# Tuning the maximum zone-centre phonon frequency without LO shift of NiO2 (single layer) by biaxial strain in its plane

Using WC in SIESTA 5.4.2, I searched for the biaxial strain in its plane at which NiO2 (single layer) has a maximum zone-centre phonon frequency without LO shift of 662.5 cm⁻¹, within 2.0 cm⁻¹. The answer has to come from runs at -1.5, 0, +1.5 and +3 %, as I cannot run at any other setting.

My first run was at 0 %, and the result is 657.3 cm⁻¹. The value is too low. With a single run the direction is not yet clear, so I tried +1.5 % next, which gives 643.1 cm⁻¹.

That moved away from the target, so the next run was on the other side, at −1.5 %. The result is 668.9 cm⁻¹. Neither −1.5 % nor 0 % gives a result within the tolerance, although 662.5 cm⁻¹ lies between the two, and no setting lies between them. I report 0 % as the closest, at 657.3 cm⁻¹. A straight line through both results meets 662.5 cm⁻¹ at about −0.7 %.

The runs described above are listed below in chronological order.

| strain (%) | max. phonon at Γ, no LO shift (cm⁻¹) |
|---|---|
| 0 | 657.3 |
| 1.5 | 643.1 |
| −1.5 | 668.9 |